# Screening crystals that contain sulfur for a chosen transverse speed of sound

Our goal is to find, among 10 crystals that contain sulfur, a crystal with a transverse speed of sound of 3.17 km/s, to within 0.07 km/s. The transverse speed of sound is calculated with PBEsol+D3 in SIESTA 5.4.2, one candidate at a time. The table below gives the mean atomic mass of each candidate, which we know in advance.

| candidate | structure | mean atomic mass (u) |
|---|---|---|
| SrCaS2 | P4/mmm | 47.95 |
| ZnS | zinc blende | 48.72 |
| Mg3Te2S | I-4m2 | 60.03 |
| Li2S | Pnma | 15.31 |
| Li2S | P6_3/mmc | 15.31 |
| Ca6Si2SO | C2/m | 34.47 |
| CdZnS2 | R3m | 60.48 |
| CdCu2SiSe2S2 | Fmm2 | 61.21 |
| Zn4S3O | P-43m | 46.71 |
| CdZnS2 | P3m1 | 60.48 |

We can use a trend from earlier results: among crystals that contain sulfur, when the mean atomic mass goes up, the transverse speed of sound mostly goes down. So when the transverse speed of sound should be lower, we pick a candidate whose mean atomic mass is higher.

Our first choice is Li2S (Pnma), and we get 4.07 km/s. The result exceeds the target. The next choice, Ca6Si2SO, has a higher mean atomic mass of 34.47 u and gives 3.13 km/s. That settles it: this is the crystal we were looking for, found after two runs.